**Finding a crystal with a set band gap among crystals that contain germanium**

The goal is a band gap of 0.656 eV, to within 0.070 eV, among 11 crystals that contain germanium. Candidates are calculated one after another with TPSS in VASP 6.6.1. Relaxation of the structures had been done earlier, with r2SCAN. The table gives the known mean atomic mass of every candidate.

\begin{tabular}{lr}
\hline
candidate & mean atomic mass (u) \\
\hline
ScGe3H3S6 (R3m) & 35.25 \\
Ge7C (P3m1) & 65.05 \\
Si4GeSn (C222\_1) & 50.61 \\
Ni2Mo2SiGe3 (Pm) & 69.41 \\
Mg4SiGeO8 (P3m1) & 23.28 \\
Mg2ZnSi2GeP6 (Cm) & 35.72 \\
SiGe3 (P-6m2) & 61.49 \\
SiGe5 (I-4m2) & 65.21 \\
GeSn2N4 (P2\_1/m) & 52.30 \\
GeO2 (rutile) & 34.88 \\
Hf3Ge2 (P4/mbm) & 136.15 \\
\hline
\end{tabular}

Guide for the choice: in earlier results for crystals that contain germanium, the band gap was mostly smaller where the mean atomic mass was higher.

1. SiGe3 comes first and gives 0.285 eV.
2. The value falls short of the target, so the next candidate has a lower mean atomic mass. GeSn2N4, at 52.30 u, gives 0.620 eV.

It meets the target 0.656 eV, and the search ends with this crystal.